The aim is to find which of 8 antimony-doped crystals has a substitution energy of 2.67 eV, to within 0.10 eV. The substitution energy is calculated for one candidate at a time with PBE in Quantum ESPRESSO.

Earlier calculations give the following values of distance to the site's neighbours for the candidates.

\begin{tabular}{lrrr}
\hline
candidate & crystal structure & defect & mean distance to neighbours (Å) \\
\hline
Si2GeN4 & P1 & Sb-doped, cell of 28 atoms & 2.0673 \\
CrAgSeS & R3m & Sb-doped, cell of 28 atoms & 2.7989 \\
W2MoSi4Ge2 & Cm & Sb-doped, cell of 27 atoms & 2.7491 \\
Ba2ZrNbO6 & Fm-3m & Sb-doped, cell of 40 atoms & 2.2222 \\
WS2 & – & Sb-doped, sheet, cell of 36 atoms & 2.8007 \\
MoP & WC type & Sb-doped, +2\% biaxial strain in the (0001) plane, cell of 36 atoms & 2.6278 \\
CaMgF4 & Cmmm & Sb-doped, cell of 24 atoms & 2.4545 \\
In & fcc & Sb-doped, cell of 27 atoms & 3.3721 \\
\hline
\end{tabular}

The choice is guided by earlier results for antimony-doped crystals, in which a larger distance to the site's neighbours usually accompanies a lower substitution energy. A first calculation, for Sb-doped Si2GeN4, returns 3.96 eV. Since the result is above the target, Sb-doped CaMgF4 is chosen next for its larger distance to the site's neighbours of 2.4545 Å. Its result is 5.81 eV. With Sb-doped CaMgF4 the value drifted away from the target instead of approaching it. This indicates that the distance to the site's neighbours is not the whole story, and the search continues. With the value above the target, a candidate with a larger distance to the site's neighbours is needed, and Sb-doped In (3.3721 Å) gives 0.04 eV. Linear estimate from the last two results: distance to the site's neighbours about 2.9539 Å. Closest remaining candidate: Sb-doped WS2, at 2.8007 Å. Result: 2.71 eV. That matches the target of 2.67 eV to within tolerance, so this crystal is the one sought, found after four runs.